Looking for the pressure that gives Ba2LaRuO6 (P-1) a volume per atom of 14.500 Å³ (within 0.070 Å³). Using PBEsol in the unnamed plane-wave code. We can compute at 0, 4, 8 and 16 GPa and at no other settings.

Started at 16 GPa. Result: 13.870 Å³. The result is too low. From physics, pressure lowers the volume per atom. So the search goes to 8 GPa. It gives 14.513 Å³. That is within the tolerance. We stop here.